This search goes through 12 crystals of two elements, calculating the effective hole mass of each in turn with r2SCAN in the unnamed plane-wave code, until one reaches 2.02 mₑ within 0.07 mₑ.

Each candidate's band gap, known from earlier calculations, is shown in the table.

| candidate | band gap (eV) |
|---|---|
| ZnO (P6_3mc) | 1.1 |
| CdS (zinc blende) | 1.5 |
| ZnTe (zinc blende) | 1.8 |
| CaF2 (fluorite) | 8.0 |
| GeC (P6_3mc) | 2.4 |
| AlN (wurtzite) | 4.9 |
| PbCl2 (Pnma) | 4.3 |
| SnO2 (rutile) | 1.8 |
| HfO2 (Pca2_1) | 4.9 |
| BeTe (zinc blende) | 2.4 |
| PbTe (rock salt) | 1.1 |
| HfS2 (P4_2/nmc) | 1.1 |

Earlier results for crystals of two elements show that those with a larger band gap mostly have a larger effective hole mass. This guides the choice. The first candidate is ZnTe, and its effective hole mass comes out as 0.23 mₑ. That is too low, so a crystal with a larger band gap is next: CaF2, whose band gap is 8.0 eV. It gives 2.00 mₑ. With a result matching 2.02 mₑ, this crystal is the one looked for. It took two runs.